There are 13 films with (100) faces that contain phosphorus to choose from, and the target is a surface energy of 0.48 J/m², within 0.07 J/m². Each candidate gets its own PET-OMAD-S calculation in UPET.

Each candidate's mean nearest-neighbour distance has been calculated before, and the values are listed below.

| candidate | crystal structure | film | mean nearest-neighbour distance (Å) |
|---|---|---|---|
| Ga2In3P5(100) | I-4m2 | 4.0 Å | 2.392 |
| In3AsP2(100) | I-4m2 | 8.4 Å | 2.544 |
| Ga3AsP2(100) | Imm2 | 7.8 Å | 2.350 |
| GaRu2P(100) | P2_1 | 14.3 Å | 2.327 |
| Ga6Sb2AsP3(100) | C2 | 12.3 Å | 2.407 |
| Ga3As2P(100) | I-4m2 | 10.0 Å | 2.390 |
| Ga2In3As4P(100) | Imm2 | 8.4 Å | 2.506 |
| YCuAsP(100) | P4/nmm | 5.7 Å | 2.523 |
| NbAsP(100) | C2/m | 7.9 Å | 2.428 |
| Al2GaP2N(100) | Imm2 | 7.2 Å | 2.116 |
| CaNi2P2(100) | I4/mmm | 7.7 Å | 2.329 |
| In5Sb2P3(100) | I-4m2 | 4.3 Å | 2.559 |
| CoWP(100) | Pnma | 11.6 Å | 2.238 |

Among films with (100) faces that contain phosphorus, a larger mean nearest-neighbour distance has mostly gone together with a lower surface energy in earlier results, and that pattern guides the search. To begin, CoWP(100) is calculated. Its surface energy is 3.04 J/m². Since the value is above the target, In5Sb2P3(100) follows, its mean nearest-neighbour distance of 2.559 Å being larger. It returns 0.47 J/m². This crystal fits, and the search ends here.